The aim is to find, among 8 crystals that contain sulfur, one with a band gap of 2.08 eV within 0.10 eV. Candidates are calculated one at a time with GLLB-SC in GPAW. Before these calculations, the structures were relaxed with PBEsol, which is not the method used here. Known values of the mean atomic mass for the candidates are as follows.

| candidate | structure | mean atomic mass (u) |
|---|---|---|
| HgPb4SeS4 | Cm | 123.66 |
| ZnHgS2 | P-4m2 | 82.52 |
| Ca2Zn2SeS3 | P3m1 | 48.26 |
| MgZnHgS3 | P3m1 | 64.41 |
| ZnSiCS | R3m | 34.38 |
| SiSnS4 | I-4 | 45.84 |
| ZnSiS3 | Cc | 37.93 |
| Cd2Sn2SeS3 | Cm | 79.67 |

Earlier results for crystals that contain sulfur show that those with a higher mean atomic mass mostly have a smaller band gap. This guides the choice of candidates.

For the first candidate, ZnHgS2, the band gap is found to be 1.47 eV. This is too low, so a crystal with a lower mean atomic mass is taken next: MgZnHgS3, whose mean atomic mass is 64.41 u. It gives 2.12 eV. This crystal fulfils the requirement. No further candidates are examined.